Dependence of the volume per atom of WMo3O12 (Pm) on the biaxial strain in the (001) plane

The question here is which biaxial strain in the (001) plane gives WMo3O12 (Pm) a volume per atom of 13.06 Å³, within 0.01 Å³. It is answered by a series of rVV10 calculations in the unnamed plane-wave code. Calculations are available only at the settings -2.4, -1.2, 0, +1.2 and +2.4 %.

The first run, at -2.4 %, gives 12.79 Å³. The value so far is too low. Since stretching a crystal usually gives it more volume, the next run used -1.2 %, which gave 12.83 Å³. The last step went in the right direction but not far enough, so the next run is made further on, at 0 %. It gives 12.89 Å³. From the last two runs, a linear estimate puts the target at roughly +3.4 %. At +2.4 %, the nearest setting available, the result is 13.06 Å³. That result is within the tolerance, and the search is complete after four runs.